Cs2SnPbBr6 (Fm-3m): mean nearest-neighbour distance against share of Br replaced by Cl

Which share of Br replaced by Cl gives Cs2SnPbBr6 (Fm-3m) a mean nearest-neighbour distance of 3.027 Å, within 0.005 Å? This is found by calculation, with PET-MAD-S 1.6 in UPET 0.3.1. The choice is restricted to 0, 33.3, 66.7, 83.3 and 100 %.

Starting at 83.3 %, the value comes out at 3.041 Å. That is too high, and one run does not show which way to go. A second run at 66.7 % gives 3.055 Å. A straight line through the two latest points meets the target at roughly 100 %. Next is 100 %, the nearest available, giving 3.029 Å. This lies close enough to the target of 3.027 Å, and the search stops after three runs.